Al2SbP (P4/mmm): determination of the pressure that yields a target lattice parameter c

It is to be determined at which pressure the lattice parameter c of Al2SbP (P4/mmm) reaches 5.41 Å, within 0.01 Å. This is answered by calculations with PBE in GPAW 26.7.0. The available settings are limited to 0, 1.5, 3 and 6 GPa, and no runs are possible at other values.

A first calculation at 0 GPa yields 5.44 Å. Because pressure usually shortens the lattice parameters and the current value is too high, 3 GPa is chosen for the next run. It yields 5.37 Å.

A linear estimate places the target at about 1.3 GPa. Since 1.5 GPa is the nearest setting available, the next run is made there, with a result of 5.41 Å. The target is thereby met within the tolerance, so no further runs are made.